**Minimum direct gap of HfTi3O8 (Cm) as a function of biaxial strain in the (100) plane**

Question: at which biaxial strain in the (100) plane does the minimum direct gap of HfTi3O8 (Cm) reach 3.38 eV, within 0.03 eV? Calculations with r2SCAN in the unnamed plane-wave code answer it. The geometries come from an earlier relaxation with PBEsol. Runs can be made only at -2, -1, 0, +1 and +2 %. Settings in between cannot be run.

A first calculation at 0 % yields 3.07 eV. A second run is needed to find the direction, since the value is too low. At +1 % it gives 2.93 eV. The last two runs define a straight line. It hits the target near -2.2 %. The run at -2 %, the nearest setting, gives 3.37 eV. The tolerance is met. The search stops here.